Using PBE in the unnamed plane-wave code, we determine the biaxial strain in the (001) plane at which LaLuAl2O6 (I-42m) attains an effective electron mass of 0.850 mₑ, to within 0.005 mₑ. We compute this quantity only at 0, +1, +2 and +3 %.

At +2 %, the calculation yields 0.805 mₑ. A second run at +1 % gives 0.771 mₑ. It is needed because the first value is too low and one run does not show which way to move. Drawing a straight line through the two latest results places the target at about +3.3 %. At the nearest setting, +3 %, we find 0.848 mₑ. With this value inside the tolerance around the target of 0.850 mₑ, the search concludes.